At which pressure does the mean nearest-neighbour distance of SnPbAs2 (R3m) come to 2.67 Å, within 0.01 Å? This is answered by PBE+D3(BJ) calculations carried out in VASP. The settings available for runs are limited to 0, 1, 2 and 4 GPa.

The calculation at 1 GPa yields 2.65 Å. It is known that pressure usually brings the atoms closer together. With the current value too low, 0 GPa was therefore chosen next, and 2.67 Å was obtained. With this, 2.67 Å is matched within the tolerance after two runs, and the search is closed.